Among 12 crystals of three elements, one with a Young's modulus of 38.9 GPa is sought. The tolerance is 9.0 GPa. Calculations run one by one with MACE and MACE-MPA-0. The following table shows the volume per atom for each candidate. The values come from earlier calculations.

| candidate | volume per atom (Å³) |
|---|---|
| AlInO3 (R3c) | 10.553 |
| Al8Si3C3 (Cm) | 14.979 |
| LuAuO2 (P6_3/mmc) | 15.774 |
| TaW2B6 (R-3m) | 8.891 |
| Al8Cu3Ru (C222) | 15.135 |
| Fe2Ni3Pt3 (P4mm) | 13.227 |
| MnFeNi (Fmm2) | 11.405 |
| HfGeO4 (I-4m2) | 12.614 |
| Cd5TeSe4 (I-4m2) | 31.498 |
| KLaSb (Imm2) | 35.506 |
| Y2Fe5Ni5 (Amm2) | 14.346 |
| MgCuO2 (Cm) | 12.008 |

The choice of candidate follows a rule for crystals of three elements. In earlier results, a larger volume per atom mostly came with a lower Young's modulus. The calculation for Fe2Ni3Pt3 comes first. Its Young's modulus is 254.4 GPa. The value is too high. The search moves to a larger volume per atom. For Cd5TeSe4, with 31.498 Å³, the result is 34.8 GPa. This crystal is the one that was looked for.